## Selecting a crystal from crystals that contain tantalum by its formation energy

To find which of 10 crystals that contain tantalum reaches a formation energy of -0.296 eV/atom within 0.030 eV/atom, the candidates are calculated in turn with PET-MAD-S 1.6 in UPET. Earlier calculations provide the volume per atom for every candidate, as shown in the following table.

\begin{tabular}{lr}
\hline
candidate & volume per atom (Å³) \\
\hline
TaSiGe (Fdd2) & 15.073 \\
TaNbW2As8 (Cm) & 17.714 \\
LuTaZnPt (P4mm) & 18.072 \\
Ta3Ru (Cmcm) & 16.719 \\
Ti2Ta (P3m1) & 17.391 \\
TaC (P6\_3/mmc) & 12.990 \\
Ti3Ta3Al2C4 (P-3m1) & 12.941 \\
TiTa2Nb2Ru5 (P4/mmm) & 15.608 \\
Ta3NbN4 (Imm2) & 10.772 \\
TaVSi (P3m1) & 15.636 \\
\hline
\end{tabular}

In earlier results for crystals that contain tantalum, the formation energy mostly rises with the volume per atom, so that a larger volume per atom goes with a higher formation energy. The candidates are chosen accordingly.

For the first candidate, Ti2Ta, the calculation gives 0.070 eV/atom. Because the value is too high, the search turns to TaSiGe, which has a smaller volume per atom (15.073 Å³). The calculation gives -0.311 eV/atom. That meets the target of -0.296 eV/atom within the tolerance, and the search stops after two runs.